Using PET-OMAD-S in UPET 0.3.1, I searched for the biaxial strain in the (001) plane at which the calculated mean nearest-neighbour distance of SrCu2Sb2 (P4/nmm) equals 2.7577 Å to within 0.0003 Å. Calculations can be carried out only at the following settings: -1, -0.5, 0, +0.5 and +1 %.

The first run, at 0 %, gave 2.7568 Å. Given that stretching a crystal usually moves its atoms apart, and that the value so far was too low, the appropriate next setting was +0.5 %. At this setting I found 2.7569 Å.

I continued in the same direction to +1 %, as the last step had not gone far enough. This yielded 2.7576 Å. I consider the search complete at +1 %, where I obtain 2.7576 Å. In all, it required three runs.

The table below lists all the runs described above in the order in which I carried them out.

| strain (%) | mean nearest-neighbour distance (Å) |
|---|---|
| 0 | 2.7568 |
| 0.5 | 2.7569 |
| 1 | 2.7576 |